### Share of Bi replaced by Sb and the lattice parameter c of GeSnBi4Te8 (Cm)

At which share of Bi replaced by Sb does the lattice parameter c of GeSnBi4Te8 (Cm) reach 7.4487 Å, within 0.0070 Å? PBE+D3(BJ) calculations in VASP 6.6.1 are used to find out. Runs are available only at 0, 25, 50, 75 and 100 %.

The first run, at 100 %, gives 7.4321 Å.

The first result, obtained at the outermost setting, is under the target. All remaining settings therefore lie in one direction, and the next run, with 50 %, gives 7.5052 Å.

Since the runs at 50 % and 100 % bracket the target, 75 % is tried next and gives 7.4684 Å.

Neither 75 % nor 100 % gives a result within the tolerance, although the target of 7.4487 Å falls between them. These are neighbouring settings, so no other choice remains. The closest result is 7.4321 Å, for 100 %, and a straight line between the two points reaches the target at about 89 %.